**Locating the biaxial strain in the (001) plane at which Co3NiSi8 (I4/mmm) reaches a target volume per atom**

Using GPAW 26.7.0 with PBEsol, we locate the biaxial strain in the (001) plane at which Co3NiSi8 (I4/mmm) reaches a volume per atom of 12.727 Å³ to within 0.010 Å³. The available settings are limited to 0, +0.75, +1.5 and +2.25 %.

The first run, at 0 %, gives 12.651 Å³.

The current value is too low. Since stretching a crystal usually gives it more volume, the next run uses +0.75 % and gives 12.728 Å³.

The search therefore ends after two runs, since the result falls within the tolerance.

By interpolation, the value would equal 12.727 Å³ at approximately +0.740 %.